We want to find the biaxial strain in the (0001) plane at which BN (P6_3/mmc) has a mean nearest-neighbour distance of 1.458 Å, allowing 0.001 Å either way. Each run is a calculation with optB88-vdW in CP2K 2026.2. Runs are available at -0.5, 0, +0.5 and +1 % and at no other settings.

To begin, we try 0 %. The result is 1.450 Å.

A value that is too low can be corrected with some basic physics: stretching a crystal usually moves its atoms apart. So we move to +0.5 %. This gives 1.457 Å. This is within the tolerance of the target, so the search ends here after two runs.